# How to tune the density of Ti3Ta3Cu2Ru4 (P-3m1) through the biaxial strain in the (0001) plane

We look for the biaxial strain in the (0001) plane at which Ti3Ta3Cu2Ru4 (P-3m1) has a density of 10.94 g/cm³. A result within 0.03 g/cm³ of this counts as a match. All runs use PBE in the unnamed code. Before we look for an answer, keep in mind that calculations can only be run at a fixed set of settings, namely -2.4, -1.2, 0, +1.2 and +2.4 %.

The search starts at 0 %, where the result is 11.09 g/cm³. At this point the result is too high. Here a basic fact helps us: stretching a crystal usually lowers its density. Following it, we choose +1.2 % for the next run and obtain 10.95 g/cm³. That result lies within the tolerance, and we can stop here. The search took two runs.